Calculations with PET-OMAD-S in UPET 0.3.1 were used to find the share of Si replaced by Sb at which Si4C (I-4m2) attains a lattice parameter c of 25.585 Å, within 0.010 Å. Calculations can be performed only at the following settings: 0, 2.5, 6.25 and 12.5 %.

The first run, at 12.5 %, gave 25.790 Å. Since the first run, at the outermost setting, gave too high a value, only one direction was left open. Accordingly, 2.5 % was examined next, and 25.540 Å was obtained. The results at 2.5 % and 12.5 % bracket the target. At 6.25 %, between them, 25.590 Å was obtained. With this, the target was reached to within the tolerance after three runs in total.